## Finding the strain along [001] under uniaxial stress that gave ZrGeTe4 (Cmc2_1) a set density

Calculations with r2SCAN+D3(BJ) in VASP 6.6.1 were used to find the strain along [001] under uniaxial stress that brought the density of ZrGeTe4 (Cmc2_1) to 6.32 g/cm³, within 0.01 g/cm³. Settings available for the runs: -3.6, -2.4, -1.2 and 0 %. Nothing in between could be run.

The series began at -1.2 %, with a result of 6.29 g/cm³. So far the result was too low. It is known that stretching a crystal usually lowers its density. On that basis -2.4 % was chosen next. It gave 6.32 g/cm³. The result lay within the tolerance, so the search stopped there.